The question here is at which biaxial strain in the (0001) plane the mean nearest-neighbour distance of Ga2PN (P3m1) reaches 2.053 Å, within 0.001 Å. It is answered with PBEsol calculations in VASP. For this question the available runs cover -1.5, -1, -0.5 and 0 % only.

The first run, at 0 %, gives 2.064 Å. The value so far is too high, and since stretching a crystal usually moves its atoms apart, the next setting to try is −0.5 %, which gives 2.060 Å. By a linear estimate from the last two runs, the target should lie near −1.38 %. Using the closest available setting, −1.5 %, gives 2.053 Å. This result lies within the tolerance, and the search ends.

Below, the same runs are set out one per row, following the order in which they were made.

| strain (%) | mean nearest-neighbour distance (Å) |
|---|---|
| 0 | 2.064 |
| −0.5 | 2.060 |
| −1.5 | 2.053 |